At what biaxial strain in the (001) plane does WMoN2 (Cc) reach a volume per atom of 9.812 Å³, within 0.020 Å³? I addressed this with a series of r2SCAN calculations in VASP. Calculations can be carried out only at the following settings: -3, -2, -1 and 0 %.

The initial calculation at 0 % resulted in 10.189 Å³. It is known that stretching a crystal usually gives it more volume. As my value so far was too high, I moved to −1 %, where the calculation gave 10.061 Å³.

The last two runs, joined by a straight line, point to about −2.9 %. At −3 %, the closest available setting, I obtained 9.801 Å³. The result agrees with the target within the tolerance, and the search was complete after three runs.